# Tuning the maximum zone-centre phonon frequency without LO shift of SnO (single layer) by biaxial strain in its plane

Using LDA in CP2K 2026.2, we looked for the biaxial strain in its plane at which the maximum zone-centre phonon frequency without LO shift of SnO (single layer) comes to 529.50 cm⁻¹, allowing a deviation of 2.00 cm⁻¹. Calculations are available only at 0, +1, +2 and +4 %, so the answer is limited to these settings.

Starting at 0 %, we obtain 537.97 cm⁻¹. With the first run at an extreme setting giving too high a value, there was only one way to go, and +2 % was run next, giving 519.45 cm⁻¹.

A straight line through the last two runs reaches the target at about +0.9 %. The nearest available setting is +1 %, which gives 528.94 cm⁻¹. That is close enough to the target, 529.50 cm⁻¹, and the search stops here after three runs.

For reference, the runs just described are summarised below in the order in which they were performed.

<table>
<tr><th>strain (%)</th><th>max. phonon at Γ, no LO shift (cm⁻¹)</th></tr>
<tr><td>0</td><td>537.97</td></tr>
<tr><td>2</td><td>519.45</td></tr>
<tr><td>1</td><td>528.94</td></tr>
</table>